### Search over biaxial strain in the (001) plane for a wanted mean nearest-neighbour distance of Si3Ge (Pmn2_1)

At which biaxial strain in the (001) plane does the mean nearest-neighbour distance of Si3Ge (Pmn2_1) reach 2.3399 Å within 0.0010 Å? Determined by calculations with LDA in CP2K. Only the settings -1.5, -0.75, 0, +0.75 and +1.5 % are available for runs.

Starting at -0.75 %, the result is 2.3330 Å. 0 % comes next, because the value is too low and stretching a crystal usually moves its atoms apart. It yields 2.3401 Å.

The search is complete after two runs, as this result lies within tolerance. Interpolation between runs puts exactly 2.3399 Å at about -0.021 %.